## Searching among crystals of three elements for a target band gap

Using PBEsol+D3 in SIESTA 5.4.2, we calculate the band gap of 16 crystals of three elements one at a time until one comes to 1.20 eV, within 0.20 eV.

For reference, the table below lists the volume per atom of every candidate, taken from earlier calculations.

\begin{tabular}{lrr}
\hline
candidate & structure & volume per atom (Å³) \\
\hline
In6PN5 & Cm & 16.9 \\
GaAlAs2 & Pmc2\_1 & 22.8 \\
BPO4 & I-4 & 9.9 \\
CaCO3 & R-3c & 12.0 \\
AlBP2 & P-4m2 & 15.8 \\
LiSbS2 & R-3m & 19.6 \\
BaSrO4 & Cmmm & 14.9 \\
Ge3Sn3N8 & Pm & 14.4 \\
KNaH2 & P4/mmm & 17.9 \\
Ga2InN3 & P6\_3mc & 12.7 \\
MgCd7O8 & R3m & 15.4 \\
InAlSb2 & R3m & 31.7 \\
GaTlSe2 & I4/mcm & 25.1 \\
Si2GeN4 & P2\_1/m & 11.1 \\
Zn3Te2S & I-4m2 & 24.0 \\
Si2SnN4 & P2\_1/m & 12.4 \\
\hline
\end{tabular}

For crystals of three elements, previous results suggest that the band gap is mostly smaller where the volume per atom is larger. The choice is guided by this. The search begins with BaSrO4, which gives 2.43 eV. The value exceeds the target, so we turn to a crystal with a larger volume per atom. For KNaH2, at 17.9 Å³, the result is 2.30 eV. To bring the value down, we pick GaAlAs2, whose volume per atom of 22.8 Å³ is larger. This yields 1.10 eV. The search is therefore over: this crystal meets the requirement.